In this exercise, the band gap of 11 crystals that contain aluminium is calculated one candidate at a time, using r2SCANh in the unnamed code, until one comes within 0.10 eV of 3.98 eV. Before these calculations, all structures were relaxed using PBE. For every candidate, the mean atomic mass is already known and is given in the following table.

| candidate | structure | mean atomic mass (u) |
|---|---|---|
| TaAlO4 | Cmc2_1 | 45.3 |
| Ti2AlPt2P | R3m | 90.6 |
| GaAlP2 | Cm | 39.7 |
| AlIn3As2P2 | Amm2 | 72.9 |
| Ti2AlNi2P | R3m | 45.2 |
| GaAlSb2 | Cm | 85.1 |
| GaAlAs2 | Cm | 61.6 |
| Ti2AlPd2P | R3m | 61.1 |
| AlGaIn2O6 | R3 | 42.2 |
| ScAl2InO6 | P2_1/c | 31.0 |
| ScAl2GaO6 | P2_1/c | 26.5 |

Among crystals that contain aluminium, a higher mean atomic mass has mostly gone with a smaller band gap in earlier results. This helps us decide which candidate to try.

For GaAlAs2, the first candidate, the calculated band gap is 1.75 eV. The result is below the target, so we move to a crystal with a lower mean atomic mass. We choose ScAl2GaO6 (26.5 u), which gives 4.13 eV. A linear estimate from the last two results suggests a mean atomic mass of about 28.7 u. Among those left, ScAl2InO6 is nearest, with 31.0 u. Its result is 3.34 eV. Over three runs, no crystal matched. Taking the results and the search rule together, the mean atomic mass of the crystal sought ought to lie between 26.5 u and 31.0 u. No candidate left untried has a value in that range, so the search ends here. The best result was 4.13 eV, for ScAl2GaO6.